The task is to find, among 11 crystals that contain copper, a crystal whose density is 3.468 g/cm³ within 0.200 g/cm³. Calculations with PBEsol in GPAW treat one candidate after another.

For every candidate, the mean atomic mass is known in advance:

| candidate | structure | mean atomic mass (u) |
|---|---|---|
| Cu5Pd4Sn3 | P3m1 | 91.63 |
| CdCuO2 | P2_1/m | 51.99 |
| CuIrWMo | Pmm2 | 133.89 |
| CdCu | P4mm | 87.98 |
| Al4CuRh | Cmmm | 45.73 |
| NiCu2Sn | Amm2 | 76.12 |
| ZnCuS2 | P-4m2 | 48.26 |
| Zn3Ni2Cu | P4/mmm | 62.85 |
| CoCuAg2 | P2/m | 84.55 |
| In2CuBiSe2 | I-4m2 | 110.02 |
| Al6Cu | C2/m | 32.21 |

For crystals that contain copper, previous calculations show a trend: the mean atomic mass and the density mostly rise together. A higher mean atomic mass therefore suggests a higher density.

Starting with Al4CuRh, we obtain a density of 4.635 g/cm³.

This is too high, so a crystal with a lower mean atomic mass is next: Al6Cu, with 32.21 u. It gives 3.463 g/cm³.

This result lies within the tolerance, which identifies the crystal being searched for.